The search covers 8 films with (11-20) faces that contain sulfur. The goal is an ionisation energy within 0.060 eV of 5.417 eV, computed with PBEsol in Quantum ESPRESSO for one candidate after another. Known band gaps from earlier calculations, one per candidate:

\begin{tabular}{lrrr}
\hline
candidate & crystal structure & film & band gap (eV) \\
\hline
Pb5Te2Se2S(11-20) & R3m & 8.8 Å & 0.975 \\
Zn2BeS3(11-20) & P3m1 & 7.3 Å & 2.995 \\
BaHfS3(11-20) & P3m1 & 4.4 Å & 2.789 \\
ZnHgS2(11-20) & P3m1 & 7.9 Å & 1.512 \\
Al2CS(11-20) & P3m1 & 8.6 Å & 1.323 \\
Zn4Te2SeS(11-20) & P3m1 & 8.2 Å & 1.976 \\
LiInS2(11-20) & – & 8 Å, S at the surface & 2.467 \\
MgCdTeS(11-20) & P3m1 & 6.5 Å & 2.020 \\
\hline
\end{tabular}

Earlier calculations on films with (11-20) faces that contain sulfur show band gaps and ionisation energies rising mostly together: a larger band gap tends to come with a higher ionisation energy. The search relies on this.

We begin with LiInS2(11-20). Its ionisation energy comes out as 6.401 eV.

The last result is above the target, so Al2CS(11-20) follows, whose band gap of 1.323 eV is smaller. It yields 4.762 eV.

A straight line through the last two results puts the target at a band gap of about 1.780 eV. Of the remaining candidates, Zn4Te2SeS(11-20) comes nearest (1.976 eV) and gives 5.466 eV.

That matches the target of 5.417 eV, and the search among the crystals stops here.